### Search over biaxial strain in the (001) plane for the density of LaYTa2O8 (C2)

At which biaxial strain in the (001) plane does LaYTa2O8 (C2) have a density of 7.76 g/cm³? Tolerance 0.01 g/cm³. Runs use PBEsol in VASP 6.6.1. The available settings are -1, 0, +1 and +2 %. Nothing in between can be run.

First calculation at +2 % gives 7.58 g/cm³.

+1 % is next, because stretching a crystal usually lowers its density and the value so far is too low. It gives 7.67 g/cm³.

By a straight line through the last two points, the target lies at about 0.0 %. The run at 0 %, the closest setting available, gives 7.75 g/cm³.

That is within the tolerance. We stop here.